## The mean nearest-neighbour distance of NbWSi4 (Cmmm) and the thickness of a film with (010) faces needed to hit the target

The question was what thickness of a film with (010) faces brings the mean nearest-neighbour distance of NbWSi4 (Cmmm) to 2.590 Å, give or take 0.004 Å. I searched for the answer with PBE in Quantum ESPRESSO. Any run I do has to be at one of 4, 8, 12.1 and 16.1 Å, as no other settings are possible.

I began with 4 Å, which gave 2.505 Å. The value from my first run was too low, and that run had used the last setting available in that direction. That left one side only, so I tried 8 Å and got 2.548 Å. That moved toward the target, though not enough. I continued to 16.1 Å and got 2.591 Å. That falls within the tolerance, so I did not need further runs. It took three runs in all.